The aim is to find, among 13 crystals of three elements, a crystal with a density of 8.0 g/cm³, accepted within 0.2 g/cm³. Each candidate is calculated separately with PBEsol, using VASP 6.6.1.

For all candidates, the mean atomic mass is available before the search begins. The values are as follows.

```
candidate	mean atomic mass (u)
YGa5N6 (P-3m1)	43.46
Pr2Ta2O9 (C2/m)	60.59
Cr3GaB4 (Pmmm)	33.62
FeSiGe (I4/mmm)	52.19
ZnGeH6 (R-3)	18.01
Nb3GeN (Cmcm)	73.07
LiNbO3 (Pnma)	29.57
ScMoC2 (P6_3/mmc)	41.23
Sc4BiSb3 (Pm-3m)	94.26
Ca2SO (P4/mmm)	32.05
Li4NbO4 (I4/m)	20.52
SiC2O6 (C2)	16.46
AlCuIr (Pmmm)	94.25
```

Among crystals of three elements, a higher mean atomic mass has mostly gone with a higher density in earlier results. This trend guides the choice of candidates.

The search begins with ZnGeH6, which gives 2.9 g/cm³.

The last result falls short of the target, so Nb3GeN is calculated next, with a higher mean atomic mass of 73.07 u. It gives 8.6 g/cm³.

By a straight line through the two latest results, the target lies near a mean atomic mass of 67.27 u. So next is Pr2Ta2O9, at 60.59 u: 7.6 g/cm³.

The search ends here without a match. Judging by the results so far and the rule that guided the search, the wanted crystal should have a mean atomic mass between 60.59 u and 73.07 u, yet none of the untried candidates falls in that range. The closest result came from Pr2Ta2O9, at 7.6 g/cm³.